## Selecting crystals of space group Cmmm that contain nitrogen by their transverse speed of sound

Among 13 crystals of space group Cmmm that contain nitrogen, we searched for one with a transverse speed of sound of 4.313 km/s to within 0.100 km/s. Each candidate was calculated in turn with PET-OMat-S as implemented in UPET. The table below gives the known mean atomic mass for each candidate.

```
candidate  mean atomic mass (u)
YSc2InN4                   43.7
YInN2                      57.9
Y3TiN4                     46.3
Ti8CN7                     30.8
Zr2HfN3                    67.2
Ti3MoN4                    36.9
ZrHfTi2N2                  65.6
Zr3MoN4                    53.2
Hf3MoN4                    85.9
Sc3AlN4                    27.2
ZrHf2WN4                   86.0
Hf2TiTaN4                  80.2
V8N5                       36.7
```

The search is guided by a trend seen in earlier results for crystals of space group Cmmm that contain nitrogen. In these, a higher mean atomic mass is mostly accompanied by a lower transverse speed of sound.

The first calculation, for Hf2TiTaN4, gave 3.192 km/s.

To raise the result, the next candidate needed a lower mean atomic mass. Zr3MoN4, with 53.2 u, gave 3.849 km/s.

Drawing a straight line through the last two results gives a mean atomic mass of about 34.1 u for the target. We chose V8N5, at 36.7 u, and obtained 4.375 km/s.

The target was reached with V8N5, at 4.375 km/s.